Finding a wanted mean nearest-neighbour distance among crystals that contain tantalum

Which of 11 crystals that contain tantalum has a mean nearest-neighbour distance of 2.453 Å, within 0.030 Å? You calculate the mean nearest-neighbour distance for one candidate at a time with LDA in Quantum ESPRESSO.

The mean atomic mass is known for all candidates and appears in the following table.

```
candidate  structure  mean atomic mass (u)
TaNbO4          Cmmm                  56.3
TaS2       CdI2 type                  81.7
LaTaO4         P-4m2                  64.0
TaC        NiAs type                  96.5
TaWN2          P-6m2                  98.2
Li2TaNbO6        R-3                  38.4
TaSiC2         P-4m2                  58.3
La2ScTa         Pmm2                 125.9
Ta3Nb         P4/mmm                 158.9
TaCuIr2       P4/mmm                 157.2
TaSi           I-4m2                 104.5
```

Among crystals that contain tantalum, those with a higher mean atomic mass mostly have a larger mean nearest-neighbour distance in earlier results, and this guides our choice.

The search begins with TaCuIr2. The calculation yields a mean nearest-neighbour distance of 2.661 Å. Since the value exceeds the target, La2ScTa comes next, with a lower mean atomic mass of 125.9 u. It gives 3.125 Å. La2ScTa goes against the rule of thumb and takes the value further from the target. Clearly the mean atomic mass alone does not decide, and you carry on. To bring the value down, you take TaNbO4, with a lower mean atomic mass (56.3 u), and obtain 1.999 Å. Joining the last two results by a straight line, you expect the target at a mean atomic mass of about 84.4 u. You pick TaS2, at 81.7 u, and get 2.444 Å. That matches the target of 2.453 Å, and the search ends after four runs.